Here the goal is a volume per atom of 20.860 Å³ for MgSiSbN (P3m1), to within 0.030 Å³, by adjusting the strain along [0001] under uniaxial stress. I did the calculations with RPBE in VASP. The only settings I can do runs at are -2, -1, 0, +1 and +2 %.

My first run was at +2 %, which gives 21.018 Å³.
The result so far is too high, and stretching a crystal usually gives it more volume. That points to 0 %, and the run there gave 20.694 Å³.
The straight line through the last two results hits the target around +1.0 %. The closest setting is +1 %, and that gives 20.853 Å³.
That meets the target within the tolerance, after three runs.

If it helps, all the runs mentioned above are collected below, oldest first.

\begin{tabular}{lr}
\hline
strain (\%) & volume per atom (Å³) \\
\hline
2 & 21.018 \\
0 & 20.694 \\
1 & 20.853 \\
\hline
\end{tabular}